# Which biaxial strain in the (001) plane gives Ba2TiTaO6 (P4/mmm) the volume per atom we want

The task is to find the biaxial strain in the (001) plane at which Ba2TiTaO6 (P4/mmm) has a volume per atom of 13.568 Å³, within 0.030 Å³. I use SevenNet-l3i5 calculations in SevenNet for it. Keep in mind that the setup allows -3, -2, -1 and 0 % and nothing else.

At 0 %, the first run comes out at 13.746 Å³. So far the value comes out too high. I choose -1 % next because stretching a crystal usually gives it more volume, and it gives 13.574 Å³. That is within the tolerance, and the search stops here.